Tuning the transverse strain of Sr3Ti2SnO9 (P4/mmm) through the strain along [100] under uniaxial stress

The task was to set the strain along [100] under uniaxial stress so that Sr3Ti2SnO9 (P4/mmm) had a transverse strain of 0.325 %, within 0.060 %. Calculations with PBE in VASP answered it. Runs were possible only at -2.4, -1.2, +1.2 and +2.4 %.

A first run at -2.4 % came out at 0.582 %.

A crystal that is stretched in one direction usually shrinks across it. The value so far was too high, so this fixed the side to search. We ran +1.2 % and obtained -0.273 %.

The linear estimate from the last two runs was about -1.3 %. The nearest setting we could use was -1.2 %. There the value was 0.285 %.

That fell within the tolerance. No further run was needed.